Minimum direct gap of ScZnGaO4 (R3m) versus biaxial strain in the (0001) plane: search for a target value

The minimum direct gap of ScZnGaO4 (R3m) should reach 2.64 eV, within 0.01 eV. The biaxial strain in the (0001) plane needed for this is found by MS-PBEl calculations in VASP. Calculations are available only at -0.75, 0, +0.75 and +1.5 %.

The run at 0 % comes first and gives 2.57 eV. Since the value is too low and one point gives no direction, -0.75 % is tried next, giving 2.52 eV. A straight line through the last two runs reaches the target at about +1.05 %. The nearest available setting, +0.75 %, gives 2.60 eV. A straight line through the two latest results meets the target near +1.50 %, so +1.5 % is run next. It gives 2.64 eV. The result meets the target of 2.64 eV within tolerance, so the search stops here, after four runs.